The strain along [11-20] under uniaxial stress that gives SiGe2Sn (P3m1) a chosen density

Here, PBE calculations in the unnamed code locate the strain along [11-20] under uniaxial stress that gives SiGe2Sn (P3m1) a density of 4.618 g/cm³ to within 0.006 g/cm³. Runs are possible at -2.4, -1.2, 0, +1.2 and +2.4 % only.

The search begins at -1.2 %, which yields 4.713 g/cm³. The current value is too high. It is known that stretching a crystal usually lowers its density. This points the search to 0 %, and the run there gives 4.680 g/cm³.

A straight line through the two latest results meets the target near +2.3 %. The closest available setting is +2.4 %, which gives 4.616 g/cm³. This meets the target of 4.618 g/cm³ within the tolerance, so no further run follows.